Using optB88-vdW in SIESTA 5.4.2, we search for the biaxial strain in the (0001) plane that gives WMoO4 (P-6m2) a mean nearest-neighbour distance of 2.0438 Å, within 0.0010 Å. The settings available for the runs were -3, -2, -1 and 0 %, and no others.

Our first run is at 0 %, and it comes out at 2.0518 Å. The value so far is too high. Since stretching a crystal usually moves its atoms apart, the next setting should lie on the side that corrects this, so we try -2 %, which gives 2.0355 Å.

A linear estimate from the last two runs puts the target near -1.0 %, so we run at -1 %, the closest setting available, and get 2.0434 Å. That is close enough to the target of 2.0438 Å, and the search stops after three runs.